**Going through crystals of three elements to hit a chosen elastic constant C11**

Here we have 12 crystals of three elements, and we want the one whose elastic constant C11 is 49 GPa, within 8 GPa. We'll compute elastic constant C11 candidate by candidate with r2SCAN+D3(BJ) in the unnamed code. From earlier calculations we already know the volume per atom for every candidate. The table lists them.

| candidate | volume per atom (Å³) |
|---|---|
| LiMgBi (half-Heusler) | 22.25 |
| SrCa2F6 (I4/mmm) | 14.17 |
| Mo4TeS7 (P3m1) | 18.70 |
| NbMoS4 (P-6m2) | 18.65 |
| W4TeS7 (P3m1) | 18.77 |
| SnSeS (P3m1) | 24.62 |
| CdAsSe3 (R-3) | 25.74 |
| AgInTe2 (I-42d) | 33.47 |
| Ga2SeS (P-6m2) | 23.03 |
| PdTeSe (P-3m1) | 22.10 |
| GaGeTe3 (P-31m) | 29.89 |
| TaNbC2 (P4/mmm) | 11.07 |

Earlier results for crystals of three elements show that those with a larger volume per atom mostly have a lower elastic constant C11. We can use that to guide the choice.

We begin with NbMoS4 and get an elastic constant C11 of 207 GPa.

Since the result is above the target, we pick SnSeS with its larger volume per atom of 24.62 Å³. That gives 122 GPa.

From a straight line through the last two results, the target sits at about 29.75 Å³ in volume per atom. Nearest of the remaining candidates is GaGeTe3 (29.89 Å³), which gives 86 GPa.

Too high. Next is AgInTe2, whose volume per atom is larger at 33.47 Å³, and it gives 55 GPa.

This crystal fits, and the search ends after four runs.